Crystals that contain gold screened by elastic constant C33

Calculations with MACE-MPA-0 in MACE 0.3.16 are used to find which of 14 crystals that contain gold has an elastic constant C33 of 75 GPa. Candidates are taken one by one, and a deviation of up to 7 GPa is accepted. The mean nearest-neighbour distance of each candidate is known from earlier calculations:

```
candidate     structure  mean nearest-neighbour distance (Å)
GaAuS2             P3m1                               2.3386
In2Cu2Ag2Au3       P3m1                               2.7580
CoCuAu             P3m1                               2.5928
Ca2InAuO4        P4/mmm                               2.2571
Rb4AuRhC4         P-3m1                               2.1727
RbAu3Se2          P-3m1                               2.7016
Au8SO3            P-42m                               2.0961
ScNiAu2O4         P-3m1                               2.0407
Co2Au3             R-3m                               2.7001
ZnCo3Au3Pd         P4mm                               2.6933
FeNi4Au2           R-3m                               2.5558
Mn6AlAuC2        P4/mmm                               2.1064
LiLaAu4Ge4         P4mm                               2.6913
BaAu4As2           R-3m                               2.7875
```

Earlier results for crystals that contain gold show that those with a larger mean nearest-neighbour distance mostly have a lower elastic constant C33. This guides the choice of the next candidate. The first candidate is In2Cu2Ag2Au3. Its elastic constant C33 comes out as 140 GPa. The result is above the target. A crystal with a larger mean nearest-neighbour distance is next, BaAu4As2 at 2.7875 Å, and it gives 79 GPa. That settles it: this is the crystal that was looked for.